### Controlling the mean nearest-neighbour distance of GeSnSe2 (single layer) through the share of Se replaced by Te

The question is at which share of Se replaced by Te the mean nearest-neighbour distance of GeSnSe2 (single layer) reaches 2.6247 Å, within 0.0100 Å. Calculations with r2SCAN+rVV10 in the unnamed plane-wave code provide the answer. Calculations are available only at 0, 25, 50, 75 and 100 %, so the search is confined to these settings.

The search begins at 75 %, where the value is 2.7120 Å.

The result lies above the target. To find out which way to go, a further run at 100 % was performed, which gives 2.7899 Å.

According to a linear estimate from the last two runs, the target lies near 47 %. At 50 %, the nearest setting available, the calculation yields 2.6617 Å.

Drawing a straight line through the last two points suggests a setting of about 36 %. The calculation at 25 %, the nearest possible value, gives 2.6275 Å.

This is close enough to the target of 2.6247 Å, and the search ended after four runs.